**Finding the right biaxial strain in its plane for a target film height of ZrHfS4 (single layer)**

Using PBE in SIESTA, we search for the biaxial strain in its plane that gives ZrHfS4 (single layer) a film height of 2.91 Å, within a tolerance of 0.01 Å. In this set of calculations, runs are possible at 0, +0.75, +1.5 and +3 % and nowhere in between.

Starting at +1.5 %, we obtain 2.86 Å. That is too low, and one run cannot tell us which way to go, so we try +3 % next. It gives 2.81 Å. From a linear estimate, the target should lie near 0.00 %. The closest setting available is 0 %, giving 2.91 Å. That meets the target, so we stop after three runs.

The table below lists all the runs described above, in the order they were made.

| strain (%) | height (Å) |
|---|---|
| 1.5 | 2.86 |
| 3 | 2.81 |
| 0 | 2.91 |